So here's the problem: of 9 crystals that contain mercury, which one has a bulk modulus of 48.40 GPa, to within 2.00 GPa? We'll compute the bulk modulus one candidate at a time, with PET-OMAD-S in UPET.

Earlier calculations give us the volume per atom for each candidate. They are collected here:

| candidate | structure | volume per atom (Å³) |
|---|---|---|
| MgHgS2 | Cm | 23.852 |
| ZnCd2HgSe2S2 | Aem2 | 24.979 |
| Hg4TeSe3 | P-43m | 30.264 |
| ZnHgSe2 | R3m | 25.443 |
| ZnHgSnSe4 | I-4 | 26.743 |
| AlGaHgTe4 | I-4 | 31.485 |
| HgRhPb4 | I422 | 24.534 |
| Cu2HgSnSeS3 | Cm | 21.585 |
| HgSe | wurtzite | 28.825 |

So for crystals that contain mercury, the earlier results suggest a rule: when the volume per atom is larger, the bulk modulus is mostly lower. We use that to pick candidates.

We start with ZnHgSe2, and its bulk modulus comes out at 54.85 GPa. We're over the target, so the next candidate should have a larger volume per atom. HgSe has 28.825 Å³, and it comes out at 49.42 GPa. That meets the target of 48.40 GPa within the tolerance, so this crystal is the answer. The search took two runs.